# Choosing among crystals that contain hafnium by transverse speed of sound

Using UPET with PET-OMat-S, we calculate the transverse speed of sound of 15 crystals that contain hafnium, one at a time, looking for a value of 2.98 km/s within 0.10 km/s. Each candidate is listed below together with its mean atomic mass, which is known in advance.

```
candidate          mean atomic mass (u)
ZrHf4N5 (Immm)                    87.52
HfNbW2Si4 (Pmm2)                  93.93
HfNbC2 (P4/mmm)                   73.85
HfInN2 (P4/mmm)                   80.33
HfGe2N4 (Cc)                      54.25
Hf4NbN5 (Immm)                    87.69
K2HfMoO6 (P4/mmm)                 44.86
ScHf2V (Pmm2)                    113.22
HfVO4 (I4_1md)                    48.90
ZrHfC2 (P4/mmm)                   73.43
HfTi3NbN5 (I4mm)                  48.50
HfAu3 (R-3m)                     192.35
HfTaB4 (Immm)                     67.11
Hf4Ti3IrSi8 (Pm)                  79.65
Zr2Hf3N5 (R-3m)                   78.80
```

Among crystals that contain hafnium, a higher mean atomic mass has mostly gone with a lower transverse speed of sound in earlier results. This helps us decide which candidate to try.

The first candidate is HfInN2, whose transverse speed of sound comes out at 2.41 km/s. The result is below the target, so we move to a crystal with a lower mean atomic mass. We choose HfGe2N4 (54.25 u), which gives 3.47 km/s. The last two results, joined by a straight line, point to a mean atomic mass near 66.31 u. We therefore try HfTaB4 (67.11 u), the nearest remaining candidate, and obtain 4.42 km/s. The rule of thumb fails here: HfTaB4 lies further from the target than before. The mean atomic mass is not all that counts, and the search continues. To bring the value down, we pick a crystal with a higher mean atomic mass: Hf4Ti3IrSi8, at 79.65 u. This gives 3.01 km/s. The target of 2.98 km/s is met within the tolerance, so this is the crystal we wanted.